For HfSi3O8 (C2), the strain along [001] under uniaxial stress was varied to bring the effective electron mass to 0.735 mₑ, within 0.006 mₑ. Each run was a WC calculation in SIESTA. The atomic positions and cell shapes came from an earlier relaxation with PBE. Because runs were possible at -1.6, -0.8, 0, +0.8 and +1.6 % only, the search was restricted to this set of settings.

At 0 %, the first calculation gave 0.707 mₑ. The value was below the target. Since one run could not show the direction, a second run was made at −1.6 %, which gave 0.655 mₑ. From a straight line through the two most recent runs, the target lay at about +0.86 %. The next run was made at +0.8 %, the nearest available setting, and gave 0.735 mₑ. This result was close enough to the target of 0.735 mₑ, and the search was stopped after three runs.

The runs were recorded in the table below in the same order as they were made.

| strain (%) | electron mass (mₑ) |
|---|---|
| 0 | 0.707 |
| −1.6 | 0.655 |
| 0.8 | 0.735 |